### Adjusting the biaxial strain in the (001) plane to give HfTiO4 (P4/nbm) a chosen volume per atom

Here I looked for the biaxial strain in the (001) plane that gives HfTiO4 (P4/nbm) a volume per atom of 10.536 Å³, allowing a deviation of 0.020 Å³. All runs used SevenNet-0 in SevenNet 0.13.0. Keep in mind that we can only run the calculations at -2.4, -1.6, -0.8 and 0 %, so the answer has to be one of those settings.

Starting at −0.8 %, the value is 10.428 Å³.

The current result is too low, and stretching a crystal usually gives it more volume. Putting those two together, the next setting to try was 0 %. It gave 10.542 Å³.

This is close enough to the target of 10.536 Å³, and the search ends after two runs.

An interpolation between the runs puts exactly 10.536 Å³ at about −0.042 %.